### Pb2TeSe (Pm): biaxial strain in the (010) plane required for a given density

Calculations with PBE in VASP were used to find at which biaxial strain in the (010) plane the density of Pb2TeSe (Pm) came to 8.00 g/cm³, within 0.03 g/cm³. The runs were restricted to the following settings: -3, -1.5, 0, +1.5 and +3 %.

Starting at -3 %, the calculation returned 8.17 g/cm³. -1.5 % was tried next and gave 8.01 g/cm³. It had been chosen because the value was too high and because stretching a crystal usually lowers its density. With this value inside the tolerance, the search was complete after two runs.